The biaxial strain in the (100) plane is sought at which the volume per atom of MgZn2CdO4 (Pmm2) comes to 12.025 Å³, to within 0.020 Å³. Runs use LDA with VASP 6.6.1. The entries for this crystal cover -3, -2, -1 and 0 % and no other settings.

First run: 0 %, giving 12.370 Å³.

So far the value is too high. It is known that stretching a crystal usually gives it more volume. Accordingly -2 % is tried next and yields 12.144 Å³.

By linear estimate from the last two runs, the target lies near -3.1 %. The run at -3 %, the closest setting available, gives 12.033 Å³.

This is within the tolerance of the target, and the search ends after three runs.